### Crystals that contain potassium: looking for a given volume per atom

Out of 12 crystals that contain potassium, we want one whose volume per atom comes to 19.3 Å³, with a tolerance of 1.0 Å³. The volume per atom is computed with PET-OMat-S in UPET 0.3.1, one candidate after another.

The table below lists the mean atomic mass of each candidate, which is already known.

```
candidate	structure	mean atomic mass (u)
K3Fe2Cl7	I4/mmm	39.8
KSn2Br5	I4/mcm	84.5
K2CuPbBr6	Fm-3m	82.8
KLaTaFeO6	F-43m	51.1
KTaSO2	P4mm	56.8
K3SbBr6	Fm-3m	71.8
KZnF3	cubic perovskite	32.3
KGe2BiP4	I-4	64.7
K6ZnS4	P6_3mc	38.9
KGdCr2O6	P4/mmm	39.6
K3In3Bi2	P-6m2	110.0
KScAl2Au2	Cm	88.7
```

For crystals that contain potassium, earlier results suggest that the mean atomic mass and the volume per atom rise together: a higher mean atomic mass mostly means a larger volume per atom. The choice of candidate follows this rule.

For KGe2BiP4, the first crystal we try, the result is 25.1 Å³. To bring the result down, we choose KLaTaFeO6, whose mean atomic mass of 51.1 u is lower. Its result is 12.4 Å³. The last two results give a linear estimate of about 58.5 u for the mean atomic mass. Of the crystals still left, KTaSO2 is closest at 56.8 u. Its result is 18.9 Å³. This is the one we were looking for, found after three runs.